Pressure needed to reach a target band gap in SiS2 (CdI2 type)

The task is to find the pressure at which SiS2 (CdI2 type) has a band gap of 1.305 eV, to within 0.050 eV. The calculations use r2SCAN+D3(BJ) in VASP. The data set covers the settings 0, 2, 4 and 8 GPa and no others.

We begin at 0 GPa, where the calculation gives 1.731 eV. The search began at one boundary of the settings, where the value proved too high. Moving to the only side left, it tries 2 GPa and finds 1.619 eV.

A straight line through the last two runs reaches the target at about 7.6 GPa. The nearest available setting is 8 GPa, which gives 1.219 eV. The results at 2 GPa and 8 GPa bracket the target. A run at 4 GPa, in between, gives 1.457 eV. The target of 1.305 eV lies between the results for 4 GPa and 8 GPa, which are neighbouring settings, but neither result is within the tolerance. The closer of the two is 8 GPa, at 1.219 eV. A straight line between the two results reaches the target at about 6.6 GPa.